Question: at which biaxial strain in the (110) plane does the density of BaTiO3 (cubic perovskite) come to 5.900 g/cm³, within 0.010 g/cm³? I answer it with rigid-ion Morse calculations in LAMMPS. I can only run the calculation at 0, +0.8, +1.6 and +2.4 %.

At 0 % the result is 6.039 g/cm³. Current result: too high. Because stretching a crystal usually lowers its density, the next setting is +1.6 %. It gives 5.901 g/cm³. This is close enough to 5.900 g/cm³. The search ends after two runs.